# Tuning the volume per atom of GeSnSeS (Pmc2_1) by biaxial strain in the (001) plane

The question addressed here is what biaxial strain in the (001) plane gives GeSnSeS (Pmc2_1) a volume per atom of 24.323 Å³, allowing a deviation of 0.070 Å³. It is answered by calculations with rev-vdW-DF2 in VASP 6.6.1. Only the following settings can be computed: -2, -1, 0, +1 and +2 %.

The search begins at -2 %, where the result is 23.436 Å³. So far the value is too low. It is known that stretching a crystal usually gives it more volume. The search therefore continues with -1 %, and the result is 23.801 Å³.

A straight line through the last two runs reaches the target at about +0.4 %. The nearest available setting, 0 %, gives 24.162 Å³. The last step went in the right direction but not far enough, so the next run is at +1 %, which gives 24.514 Å³. Between the adjacent settings 0 % and +1 %, the results bracket the target of 24.323 Å³, yet both lie outside the tolerance. The best available choice is therefore 0 %, which gives 24.162 Å³. By linear interpolation, the target corresponds to about +0.5 %.